# Screening of crystals of four elements for a set volume per atom

Here, 10 crystals of four elements are candidates, and the task is to find one whose volume per atom is 18.47 Å³, within 0.30 Å³. Volume per atom is calculated for each in turn with PBE+U in VASP 6.6.1. Known values of mean atomic mass for all candidates are as follows.

| candidate | structure | mean atomic mass (u) |
|---|---|---|
| K2CoAs2O7 | P-42_1m | 33.25 |
| Ca2MnRuO6 | P2_1/c | 33.22 |
| Gd2ErGa8Ni3 | Immm | 86.83 |
| Rb2Ni2O3F2 | C2/m | 41.59 |
| CsGdMnSe3 | Cmcm | 97.00 |
| RbK2NiF6 | I4/m | 33.63 |
| Na2Li6CrO6 | P6_3cm | 15.71 |
| Sr2NiMoO6 | I4/m | 42.59 |
| NaYMnO4 | Pbcm | 32.98 |
| Ca2Al3NiO8 | P2_1 | 24.84 |

Earlier results for crystals of four elements show that those with a higher mean atomic mass mostly have a larger volume per atom, and this guides the choice.

K2CoAs2O7 is the first candidate. Its volume per atom is 17.14 Å³.

Too low. Next comes Rb2Ni2O3F2, whose mean atomic mass is higher at 41.59 u, and it gives 18.44 Å³.

That value lies within the tolerance, and the search among crystals ends here after two runs.